## Choice of a crystal among crystals that contain indium by maximum zone-centre phonon frequency without LO shift

A maximum zone-centre phonon frequency without LO shift of 217 cm⁻¹, within 20 cm⁻¹, is the target for a search among 12 crystals that contain indium. The calculations use LDA in the unnamed code, one candidate after another. The volume per atom of each candidate is known from earlier calculations and is listed below.

```
candidate            volume per atom (Å³)
Ga2InP3 (Cc)                       21.162
AlGa4In3As8 (R3m)                  24.007
InNi4Sn2Sb (I4/mmm)                16.788
Al3In (P-6m2)                      18.286
In4SeS5 (C2)                       21.943
TiInN2 (P4/mmm)                    10.812
Al3InSb4 (R3m)                     29.675
In2O3 (R-3c)                       12.376
ScIn3N4 (P3m1)                     14.704
InSe (P6_3/mmc)                    28.038
Ga3InSbP3 (Pmm2)                   22.657
GaInAs2 (P3m1)                     24.659
```

The search is guided by a trend seen in earlier results for crystals that contain indium: where the volume per atom is larger, the maximum zone-centre phonon frequency without LO shift is mostly lower.

The first candidate is In4SeS5, with a maximum zone-centre phonon frequency without LO shift of 337 cm⁻¹. To lower the result, a crystal with a larger volume per atom is taken: InSe (28.038 Å³). Its result is 229 cm⁻¹. The result lies within the tolerance, so this crystal is the one sought. The search took two runs.